I want to find the biaxial strain in the (010) plane at which NbMoO5 (Amm2) has a density of 4.593 g/cm³, within 0.010 g/cm³. For this, I run PET-OMat-S calculations in UPET 0.3.1. The protocol allows runs at -1, 0, +1 and +2 % and at no other settings.

My first calculation is at 0 %, with a result of 4.526 g/cm³.

So far the value is too low. It is known that stretching a crystal usually lowers its density. I therefore choose -1 % as the next setting and obtain 4.594 g/cm³.

That meets the target of 4.593 g/cm³ within the tolerance, and the search ends after two runs.